### Searching crystals that contain aluminium for a chosen density

This search goes through 16 crystals that contain aluminium to find one with a density of 5.4 g/cm³, within 0.3 g/cm³. The density is calculated with PBE in the unnamed plane-wave code, one candidate at a time. To guide the choice, the table below gives the known mean atomic mass for every candidate.

| candidate | structure | mean atomic mass (u) |
|---|---|---|
| Al3BAs4 | P3m1 | 48.93 |
| Al2P | Pmmm | 28.31 |
| Al3Ga3N2 | P3m1 | 39.77 |
| Ta3BeAl | Pm-3m | 115.77 |
| Ta9Al | C2/m | 165.55 |
| TaAlCl6 | R-3m | 52.58 |
| Sc3AlN4 | P4/mmm | 27.23 |
| Al7BN8 | P3m1 | 19.48 |
| Al3B2P5 | I-4m2 | 25.74 |
| Al3BiO | P4/mmm | 61.19 |
| Al4Ga3 | R-3m | 45.30 |
| Al2Si | P4_2/mmc | 27.35 |
| AlIn2As2P | I4/mmm | 72.91 |
| Al2Au | F-43m | 83.64 |
| Al3Ru | P6/mmm | 45.50 |
| Al3H2 | I4/mmm | 16.59 |

Here a trend helps: among crystals that contain aluminium, a higher mean atomic mass mostly goes with a higher density, according to earlier results. This guides which candidate to try next.

To start, we calculate Sc3AlN4 and obtain 4.2 g/cm³. That falls short, so the next candidate is Al4Ga3, with a higher mean atomic mass of 45.30 u. Its result is 4.3 g/cm³. This is too low, so a crystal with a higher mean atomic mass is taken next: Al3BiO, with 61.19 u. It gives 5.2 g/cm³. This is the crystal we were looking for, so the search is finished.